At which share of I replaced by Se does the distance to the site's neighbours of TlPbI3 (Cmcm) reach 2.936 Å, within 0.007 Å? This is answered with PBEsol calculations in VASP 6.6.1. The accessible settings are limited to 0, 5.56, 8.33 and 16.67 %, and no intermediate values can be run.

A first run at 5.56 % yields 2.956 Å. To find the direction, a second run is made at 16.67 %, because the first value is too high. The result is 2.914 Å. A straight line through the last two runs reaches the target at about 10.9 %. The nearest available setting is 8.33 %, which gives 2.931 Å. This meets the target of 2.936 Å within the tolerance, and no further runs are needed after three runs.